Which biaxial strain in the (001) plane gives Ba2TiSnO6 (P4/mmm) a mean nearest-neighbour distance of 2.190 Å? A result within 0.001 Å counts as a hit. Runs are made with rigid-ion Morse in LAMMPS. Only a fixed set of settings is available. These are 0, +1.5, +3 and +4.5 %.

A first run at +1.5 % gives 2.184 Å. The last result was too low. The next step follows from the fact that stretching a crystal usually moves its atoms apart. We therefore try +4.5 %. The run gives 2.195 Å. A linear estimate from the last two runs points to about +3.1 %. We take the nearest setting, +3 %. The result is 2.189 Å. This value is close enough to the target. No further runs are needed.